### Hf2TiVO8 (Pmm2): transverse strain controlled by strain along [010] under uniaxial stress

Which strain along [010] under uniaxial stress gives Hf2TiVO8 (Pmm2) a transverse strain of -0.438 %, to within 0.050 %? r2SCAN runs in VASP settle this. Only the settings -1.6, -0.8, +0.8 and +1.6 % are available for runs.

Starting at -0.8 %, the result is 0.251 %. +0.8 % is chosen next, because the value is too high and a crystal that is stretched in one direction usually shrinks across it. It gives -0.228 %.

A linear estimate from the last two runs gives about +1.50 %. The next run uses the nearest setting, +1.6 %, and gives -0.444 %. This lies within the tolerance of the target, so no further run is needed. Total: three runs.